Among 9 films with (0001) faces, I looked for one with an ionisation energy of 4.370 eV, within 0.060 eV, calculating one at a time with RPBE in GPAW 26.7.0. Before these calculations, I relaxed the structures with PBE. From calculations done before, the band gap of each candidate is as follows:

| candidate | crystal structure | film | band gap (eV) |
|---|---|---|---|
| Sn(0001) | P6_3/mmc | 3.8 Å, H-capped | 0.6 |
| Ge15As2N18(0001) | – | 8 Å, As at the surface | 0.9 |
| Ge15P2N18(0001) | – | 8 Å, P at the surface | 1.0 |
| Ge3N4(0001) | – | 8 Å, N at the surface | 0.7 |
| Ge15Sb2N18(0001) | – | 8 Å, Sb at the surface | 0.8 |
| Si3N4(0001) | P6_3/m | 5.9 Å | 2.2 |
| SiSn(0001) | P-6m2 | 7.0 Å, H-capped | 0.5 |
| In2O3(0001) | R-3c | 7.4 Å | 1.6 |
| CaMg2Sb2(0001) | P-3m1 | 7.6 Å | 1.5 |

The guide here was a trend from earlier results for films with (0001) faces, in which a larger band gap mostly comes with a higher ionisation energy.

I started with Si3N4(0001), which gave 5.816 eV. To bring the value down, I chose Ge15P2N18(0001), with a smaller band gap of 1.0 eV, and it gave 5.440 eV. Since the result was too high, I moved to a crystal with a smaller band gap, SiSn(0001) (0.5 eV), and got 4.402 eV. So the answer is SiSn(0001), at 4.402 eV. It took three runs.